We search for the pressure at which the maximum zone-centre phonon frequency without LO shift of AgW (CsCl type) reaches 153 cm⁻¹ within 1 cm⁻¹, using MACE-MPA-0 calculations in MACE. The available settings are limited to 0, 2, 4 and 8 GPa.

Our starting point is 4 GPa, with a result of 160 cm⁻¹. The value exceeds the target. To find the direction, we run a second calculation at 8 GPa, which gives 169 cm⁻¹.

The last two runs define a straight line that meets the target at about 0.9 GPa. We therefore calculate at 0 GPa, the nearest option, which gives 150 cm⁻¹. From a straight line through the two most recent runs, the target lies at roughly 1.3 GPa. At 2 GPa, the closest available setting, we find 155 cm⁻¹. No setting meets the tolerance. The target of 153 cm⁻¹ lies between the results for 0 GPa and 2 GPa, which are neighbouring settings, but neither result falls within the tolerance. The closer of the two is 2 GPa, with 155 cm⁻¹. A linear interpolation between the two results reaches the target at about 1.2 GPa.